Picking out a crystal of wanted maximum zone-centre phonon frequency without LO shift from crystals that contain manganese

Target: a maximum zone-centre phonon frequency without LO shift of 184.3 cm⁻¹, within 30.0 cm⁻¹, from a pool of 12 crystals that contain manganese. Each run covers one candidate, using PBEsol in VASP.

Known values of the mean nearest-neighbour distance, taken from earlier calculations, are given for all candidates in the table.

| candidate | structure | mean nearest-neighbour distance (Å) |
|---|---|---|
| MnCoRuSi | F-43m | 2.48 |
| MnCo3 | P4/mmm | 2.42 |
| MnSe | rock salt | 2.62 |
| MnPt2Sn | Heusler | 2.75 |
| SrMnSeO6 | P312 | 1.90 |
| MgMnO3 | I4/mcm | 1.91 |
| MnSiSb2 | P3m1 | 2.59 |
| Mn2CoPd | P4/mmm | 2.52 |
| MnSi | CsCl type | 2.40 |
| MgMnCd2S4 | Pm | 2.43 |
| CsKMnH6 | F-43m | 1.96 |
| ScVMnCo | P4mm | 2.50 |

The choice is guided by earlier results for crystals that contain manganese: where the mean nearest-neighbour distance is larger, the maximum zone-centre phonon frequency without LO shift is mostly lower.

Starting from ScVMnCo, the calculated maximum zone-centre phonon frequency without LO shift is 353.0 cm⁻¹. Above target, so we choose a larger mean nearest-neighbour distance. MnSe (2.62 Å) gives 191.2 cm⁻¹. With this result, the crystal that was looked for is found after two runs.